Problem: find the biaxial strain in the (111) plane for which the in-plane stress of Na3SbO4 (P-43n) equals 0.382 GPa within a tolerance of 0.080 GPa. Calculations use PET-OMat-S in UPET. Consider only -2, -1, +1 and +2 %, since runs at any other setting are not possible here.

Start with −2 %. The result is −0.775 GPa. The value so far is too low. Since more stretching needs more tensile stress, the next setting is +1 %. It gives 0.374 GPa. The value is accepted. In total, two runs were made.